Calculations with SevenNet-l3i5 in SevenNet, made one candidate at a time, are used to find which of 12 crystals of three elements reaches a mean nearest-neighbour distance of 2.904 Å, within 0.040 Å.

The mean atomic mass of each candidate is already known, and is listed below.

| candidate | structure | mean atomic mass (u) |
|---|---|---|
| AlCoO3 | R-3 | 26.8 |
| Ag2PdSn | Pm | 110.2 |
| Al5GaN6 | P3m1 | 24.1 |
| TaSi2C3 | P3m1 | 45.5 |
| Si2GeN4 | Cc | 26.4 |
| YNbO4 | P2/c | 41.0 |
| Ta3NbAl4 | I4/mmm | 93.0 |
| Li2GaRh | F-43m | 46.6 |
| TiSnS4 | Pc | 49.1 |
| NiBiO3 | R-3c | 63.1 |
| TiIrO4 | P2_1/c | 50.7 |
| CdAl2O4 | spinel | 32.9 |

Looking at earlier results for crystals of three elements, a higher mean atomic mass generally comes with a larger mean nearest-neighbour distance. This trend, limited to crystals of three elements, shapes the search.

1. Beginning with NiBiO3, we obtain a mean nearest-neighbour distance of 2.046 Å.
2. The last result is too low. Going to a higher mean atomic mass means Ag2PdSn, with 110.2 u, and its result is 2.877 Å.

This crystal is the one the search set out to find.